The biaxial strain in the (0001) plane is varied until the mean nearest-neighbour distance of LaHg2 (P6/mmm), calculated with PET-OMat-S in UPET, lies within 0.0030 Å of 3.0472 Å. The choice is limited to -3, -2, -1 and 0 %, since runs are possible only there.

Starting at 0 %, the value is 3.1138 Å. −2 % comes next and gives 3.0687 Å. It was chosen because the value so far is too high and stretching a crystal usually moves its atoms apart. A linear estimate from the last two runs puts the target near −3.0 %. The closest available setting is −3 %, which gives 3.0475 Å. The result is within the tolerance, and no further run is needed.